Among 11 crystals that contain yttrium, we look for a basal-plane Drude plasma energy of 4.80 eV within 0.10 eV, calculating one candidate after another with r2SCAN in the unnamed code. For each candidate, the volume per atom is known from earlier calculations and is shown below.

```
candidate  structure  volume per atom (Å³)
YGa2          P6/mmm                20.827
YTiGa         P4/nmm                21.672
Y3Mg2Al        P-3m1                26.000
YSi2          P6/mmm                19.123
YIr2Si2       I4/mmm                16.395
YAu2          I4/mmm                20.867
Y3Zn2Pd       P4/mmm                22.161
YB2           P6/mmm                12.145
Y3Zn2Cu       P4/mmm                22.008
Y2Si            R-3m                30.189
YNi2P2        I4/mmm                13.924
```

Among crystals that contain yttrium, a larger volume per atom has mostly gone with a lower basal-plane Drude plasma energy in earlier results, and the search uses this as a guide.

1. We begin with Y3Zn2Cu, which gives 4.07 eV.
2. The result falls short of the target. We move to a smaller volume per atom and take YSi2 (19.123 Å³), which yields 7.82 eV.
3. A straight line through the last two results puts the target at a volume per atom of about 21.446 Å³. Of the remaining candidates, YTiGa comes nearest (21.672 Å³), and it gives 2.88 eV.
4. The straight line through the last two results reaches the target at a volume per atom of about 20.681 Å³. Next is YGa2, whose volume per atom of 20.827 Å³ is nearest, and the result is 5.04 eV.
5. To bring the value down, the next candidate has a larger volume per atom. This is YAu2 at 20.867 Å³, giving 4.81 eV.

This is within the tolerance, so this crystal is the one sought.